## Search over biaxial strain in the (0001) plane for a target density in Mg (hcp)

For Mg (hcp), we searched for the biaxial strain in the (0001) plane at which the density equals 1.75 g/cm³ to within 0.01 g/cm³, using EAM as implemented in LAMMPS. Runs could be performed only at -2, -1, 0, +1 and +2 %.

The search begins at 0 %, with a result of 1.77 g/cm³. At this point the value is too high. It is known that stretching a crystal usually lowers its density. Following this, we chose +1 %, which gives 1.75 g/cm³. This value is close enough to the target of 1.75 g/cm³, and no further runs are needed.